Search among crystals that contain lead for a set elastic constant C12

Target: an elastic constant C12 of 51.31 GPa, within 2.00 GPa, for one of 11 crystals that contain lead. Calculations are done one at a time with MACE-MPA-0 in MACE 0.3.16.

The table below gives the mean nearest-neighbour distance of the candidates as found in earlier calculations.

```
candidate                  mean nearest-neighbour distance (Å)
Pb7Se5S2 (R-3m)                                           3.07
BaSrPb2O6 (P4/mmm)                                        2.33
BeCdPb2As4 (I-42m)                                        2.44
Zr3Sn2Pb5O15 (R3m)                                        2.14
SrTi2PbO6 (I4mm)                                          2.04
SiGePb (P3m1)                                             2.54
ZnCuPb2O6 (R3)                                            2.08
Ge2PbC (R3m)                                              2.19
MgPbS2 (R-3m)                                             2.75
SrHf2PbO6 (P4/mmm)                                        2.24
PbZrO3 (cubic perovskite)                                 2.28
```

Guide for the choice: in earlier results for crystals that contain lead, a larger mean nearest-neighbour distance mostly comes with a lower elastic constant C12.

The first calculation, for Pb7Se5S2, gives 26.29 GPa.

The result is below target. Next comes MgPbS2, whose mean nearest-neighbour distance is smaller at 2.75 Å, and it gives 39.50 GPa.

Drawing a straight line through the two latest points gives a mean nearest-neighbour distance of roughly 2.46 Å. BeCdPb2As4, with 2.44 Å, is nearest and yields 51.14 GPa.

BeCdPb2As4 meets the target with 51.14 GPa, after three runs.